### Determination of the pressure that gives TiCoAs (half-Heusler) a prescribed minimum optical phonon frequency

Calculations with PBEsol in VASP are used to find the pressure at which the minimum optical phonon frequency of TiCoAs (half-Heusler) comes to 280.89 cm⁻¹, allowing a deviation of 1.00 cm⁻¹. Calculations can be performed only at the following settings: 0, 2.5, 5 and 10 GPa.

At 0 GPa, the starting point, the result is 258.06 cm⁻¹. The search began at a setting at the edge of the range, where the value proved too low. This leaves settings on a single side, of which 2.5 GPa comes next. Its result is 264.32 cm⁻¹. A linear estimate from the last two results places the target near 9.1 GPa. The run is therefore made at 10 GPa, the closest setting available, and yields 281.58 cm⁻¹. It agrees with the target of 280.89 cm⁻¹ within the tolerance, which concludes the search.